**The mean nearest-neighbour distance of Zn3CdTe2Se2 (Pm) as a function of pressure**

The question considered here is the pressure at which Zn3CdTe2Se2 (Pm) attains a mean nearest-neighbour distance of 2.521 Å, with a tolerance of 0.001 Å. Calculations with r2SCAN, carried out in VASP, are used to answer it. Calculations are available only at 0, 0.5, 1 and 1.5 GPa.

Starting at 0 GPa, the calculation gives 2.535 Å. The value obtained so far is too high. Since pressure usually brings the atoms closer together, the next setting is 1 GPa, which gives 2.521 Å. This result, 2.521 Å at 1 GPa, lies within the tolerance, and the search is concluded after two runs.